**Finding the strain along [0001] under uniaxial stress that gives ZnSiS3 (R3c) the wanted band gap**

We need the strain along [0001] under uniaxial stress that brings the band gap of ZnSiS3 (R3c) to 0.22 eV, within 0.01 eV. Runs are made with PBE in VASP 6.6.1. The calculations cover -1, 0, +1 and +2 %. No other settings are available.

At -1 %, the first calculation gives 0.44 eV. Too high on the first run, which used an end setting. The remaining settings all lie on one side. Next: +1 %. Result: 0.29 eV. A straight line through the last two runs reaches the target at about +1.9 %. The nearest available setting is +2 %. It gives 0.22 eV. This falls within the tolerance, and the search is done.